Locating a prescribed band gap among crystals that contain tellurium

Among 13 crystals that contain tellurium, a crystal is sought whose band gap lies within 0.090 eV of 0.675 eV. The band gap is obtained candidate by candidate from HSE06 calculations in VASP. Prior to these calculations, the crystal structures had been relaxed with PBE.

The mean atomic mass of each candidate is already known and is listed in the following table.

```
candidate           mean atomic mass (u)
Cd5HgTe4Se2 (P3m1)                119.25
Bi8Te3Se3 (C2/m)                  163.68
RbK3Te4Se (Imm2)                   88.01
Mg4TeSe3 (R3m)                     57.72
Al2Cu2TeSe3 (C2)                   68.20
Mg2TeS (Cm)                        52.07
LaTeBr (Pnma)                     115.47
Mg2TeS (P3m1)                      52.07
ZnHg2Te2S (P3m1)                  125.64
BaTiTe2H2 (Pmm2)                   73.74
TiPbTeO2 (P4/mmm)                  82.93
Cu3TeS3Cl (R3m)                    56.23
SnPb4Te4Se (Imm2)                 153.69
```

For crystals that contain tellurium, a higher mean atomic mass has mostly been accompanied by a smaller band gap in earlier results. This relation is used to direct the search. The first candidate is ZnHg2Te2S, whose band gap comes out as 0.000 eV. The result lies below the target. Accordingly, RbK3Te4Se was selected, whose mean atomic mass of 88.01 u is lower. Its calculation yielded 1.179 eV. Joining the last two results by a straight line gives a mean atomic mass of about 104.10 u for the target. Among those left, LaTeBr (115.47 u) is nearest, and its result was 1.396 eV. Contrary to the guiding tendency, LaTeBr led away from the target, which suggests that factors other than mean atomic mass play a part. Further candidates are examined below. Since the value exceeds the target, the next candidate was chosen with a higher mean atomic mass. This is Cd5HgTe4Se2, at 119.25 u, and the result was 0.602 eV. As this agrees with the target of 0.675 eV, the crystal in question is the one sought, found after four runs.